**Searching among crystals that contain gallium for a prescribed effective electron mass**

Calculations with PBEsol in the unnamed code are performed on one candidate at a time to find which of 8 crystals that contain gallium has an effective electron mass of 0.176 mₑ, within 0.020 mₑ.

For each candidate, the band gap obtained in earlier calculations is given in the table below.

| candidate | structure | band gap (eV) |
|---|---|---|
| AlGaInAs3 | Imm2 | 0.45 |
| Al2GaAg3O6 | C2/m | 1.26 |
| Sc4Ga2Ge3O15 | Cc | 3.60 |
| Lu3GaO6 | R-3 | 3.74 |
| Al4GaN5 | R-3m | 3.19 |
| GaBiO3 | R32 | 1.41 |
| AlGa4SbAs2P2 | Cm | 0.67 |
| ZnAl3GaCdO8 | R3m | 2.84 |

Earlier results indicate that, within crystals that contain gallium, the effective electron mass mostly rises with the band gap: those with a larger band gap have a larger effective electron mass. The search was directed on this basis. The search is begun with Al2GaAg3O6, giving 0.440 mₑ. The value is too high, and AlGaInAs3, having a smaller band gap of 0.45 eV, is therefore examined. It gives 0.037 mₑ. From a straight line through the last two points, the target is expected near a band gap of 0.73 eV. Among those remaining, AlGa4SbAs2P2 (0.67 eV) is nearest, and its calculation gives 0.068 mₑ. No further crystal was identified. From the results obtained so far and the rule used to guide the search, the desired crystal is expected to have a band gap between 0.67 eV and 1.26 eV, yet none of the remaining candidates falls in this interval. The closest value was found for AlGa4SbAs2P2, at 0.068 mₑ.